Finding the share of As replaced by P that gives CaAgAs (P-62m) a chosen density

This section asks what share of As replaced by P brings the density of CaAgAs (P-62m) to 5.916 g/cm³. A tolerance of 0.040 g/cm³ applies, and the calculations use MACE-MPA-0+D3(BJ) in MACE. Runs can be carried out at 0, 33.3, 66.7 and 100 %, and at no other setting.

The first setting tried is 66.7 %. It gives 5.409 g/cm³. The value so far falls short of the target. To find the direction, a second run is made at 0 %, which gives 5.932 g/cm³.

This result is within the tolerance. No further run is needed. Between the runs, the value would equal 5.916 g/cm³ at roughly 2.0 %.